## Finding the biaxial strain in its plane that gives NbSeS (single layer) the wanted mean nearest-neighbour distance

For NbSeS (single layer), we look for the biaxial strain in its plane at which the mean nearest-neighbour distance comes to 2.512 Å, allowing 0.001 Å either way. We use PBEsol in VASP 6.6.1 for each calculation. Only the settings 0, +0.5, +1 and +1.5 % can be used for the runs, so we have to pick from this list.

At +1 %, the first calculation gives 2.507 Å.

The value so far is too low. Since stretching a crystal usually moves its atoms apart, the next run uses +1.5 %, and it gives 2.511 Å.

We have hit the target of 2.512 Å closely enough, so no more runs are needed. In total the search took two runs.